The question here is which biaxial strain in the (100) plane gives TiO2 (Pnma) a band gap of 4.20 eV, to within 0.01 eV. Calculations with HSE06, run in the unnamed code, are used to answer it. Within this protocol, a run can be made at each of -1.2, 0, +1.2 and +2.4 %, and at no setting outside this list.

Starting at 0 %, the result is 4.13 eV. The value lies below the target, and a single point does not tell the direction, so we try +2.4 % next and obtain 4.04 eV. Assuming a straight-line dependence through the last two runs, the target would be met at about -1.9 %. At -1.2 %, the nearest available setting, the result is 4.19 eV. This value satisfies the tolerance, so the protocol stops at this point.